# Matching a target band gap in PbCl2 (Pnma) through the biaxial strain in the (001) plane

At what biaxial strain in the (001) plane does PbCl2 (Pnma) get a band gap of 4.264 eV, within 0.009 eV? Calculations with r2SCAN in GPAW 26.7.0 answer that. As for the grid, it covers 0, +1.5, +3 and +4.5 % and nothing in between, since no other settings could be run.

A first run at +1.5 % yields 4.221 eV. Since the value is too low and a single point gives no direction, I tried 0 % next, which gives 4.266 eV. That matches 4.264 eV within tolerance, so the search is done. To hit 4.264 eV exactly, interpolation between runs suggests about +0.07 %.